To find which of 10 films with (010) faces has an ionisation energy within 0.1 eV of 5.0 eV, I calculated the candidates in turn with PBEsol, using VASP. Earlier calculations give the mean nearest-neighbour distance for each candidate, as follows:

```
candidate,crystal structure,film,mean nearest-neighbour distance (Å)
ScInN2(010),C2/m,6.5 Å,2.1210
SiGeO4(010),Pc,14.1 Å,1.6467
Al4AsP3(010),Cm,3.9 Å,2.3112
Bi2Sb2Te3S3(010),Cm,4.1 Å,2.5817
MgCdSnO4(010),–,"10 Å, Mg at the surface",2.0509
Al2CdSnSb4(010),Cm,4.5 Å,2.6683
V2CdO6(010),C2/m,3.6 Å,1.7416
TiSnO4(010),Cmmm,13.3 Å,1.9611
Ga5As3P2(010),Cm,5.9 Å,2.3827
Al2Ga2SbAsP2(010),Cm,8.0 Å,2.3914
```

Among films with (010) faces, a larger mean nearest-neighbour distance has mostly gone with a lower ionisation energy in earlier results. I let that steer which candidate to try. For V2CdO6(010), my first calculation, I got 7.4 eV. That was too high. I tried Al2Ga2SbAsP2(010) next, with a mean nearest-neighbour distance of 2.3914 Å, which is larger, and found 5.2 eV. The result exceeded the target, and a candidate with a larger mean nearest-neighbour distance was chosen, Bi2Sb2Te3S3(010) at 2.5817 Å. This gave 5.0 eV. So this one fits, and I did not need to look further.